At which pressure does the lattice parameter a of NbAlAs2Cl2 (P2/m) reach 6.006 Å, within 0.030 Å? PBE+D3(BJ) calculations in VASP answer this. The set of possible settings consists of 0, 2, 4 and 8 GPa and nothing in between.

The first run, at 4 GPa, gives 5.794 Å. We know that pressure usually shortens the lattice parameters. With the current value too low, this points to 0 GPa, which yields 6.080 Å. The runs at 0 GPa and 4 GPa bracket the target. We try 2 GPa in between and obtain 5.912 Å. Between the neighbouring settings 0 GPa and 2 GPa the result passes the target 6.006 Å, but neither run lands within the tolerance. Of the two, 0 GPa gives the closer value, 6.080 Å. Interpolating linearly, we place the target at roughly 0.9 GPa.